# Screening the formation energy of crystals of space group I-4m2 that contain tellurium

The question is which of 9 crystals of space group I-4m2 that contain tellurium has a formation energy of -0.1564 eV/atom, within 0.0200 eV/atom. The formation energy is calculated with SevenNet-0 in SevenNet 0.13.0, one candidate at a time. Each candidate comes with a known mean atomic mass, listed here.

| candidate | mean atomic mass (u) |
|---|---|
| GeBi2Te4 | 143.0 |
| GeSb2Te2Se2 | 104.2 |
| Ga2PbTe4 | 122.4 |
| YGeSbTe4 | 113.4 |
| GeSb2Te4 | 118.1 |
| Cd5TeSe2S2 | 91.2 |
| Sc2GeTe4 | 96.1 |
| GeBiSbTe4 | 130.5 |
| ScGeSbTe2Se2 | 93.2 |

Earlier results show a trend among crystals of space group I-4m2 that contain tellurium: the mean atomic mass and the formation energy mostly rise together, so a higher mean atomic mass points to a higher formation energy. The candidates are chosen accordingly.

First, GeBiSbTe4 is calculated, giving a formation energy of -0.0777 eV/atom.

Since the result exceeds the target, the next choice is Ga2PbTe4, whose mean atomic mass of 122.4 u is lower. It yields -0.1523 eV/atom.

This is the crystal that matches -0.1564 eV/atom, found after two runs.